A crystal with a chosen density among crystals of space group P3m1

One candidate at a time, PBEsol calculations in SIESTA give the density of 12 crystals of space group P3m1, until one reaches 3.163 g/cm³ within 0.200 g/cm³. Each candidate's mean atomic mass is already available, as listed here.

\begin{tabular}{lr}
\hline
candidate & mean atomic mass (u) \\
\hline
ZnBeSe2 & 58.1 \\
AgAuI2 & 139.7 \\
MnCoNi & 57.5 \\
SiGeSn2 & 84.5 \\
AlBSbP & 47.6 \\
Zn2CdTe3 & 104.3 \\
Si5Sn & 43.2 \\
ZrHfTiN3 & 59.9 \\
Hg6TeSe4S & 139.9 \\
Zn2SeS & 60.4 \\
Al3Ga3As5P & 58.0 \\
MnNiAsBr & 67.1 \\
\hline
\end{tabular}

For crystals of space group P3m1, previous calculations show a trend: the mean atomic mass and the density mostly rise together. A higher mean atomic mass therefore suggests a higher density.

1. For AgAuI2, calculated first, the result is 6.809 g/cm³.
2. This is too high, so a crystal with a lower mean atomic mass is next: SiGeSn2, with 84.5 u. It gives 4.996 g/cm³.
3. Too high. The next candidate should have a lower mean atomic mass, so we take AlBSbP (47.6 u). Its result is 4.401 g/cm³.
4. The result is above the target. We turn to Si5Sn, whose mean atomic mass is lower at 43.2 u, and obtain 3.185 g/cm³.

This crystal is therefore the one sought, and the search ends after four runs.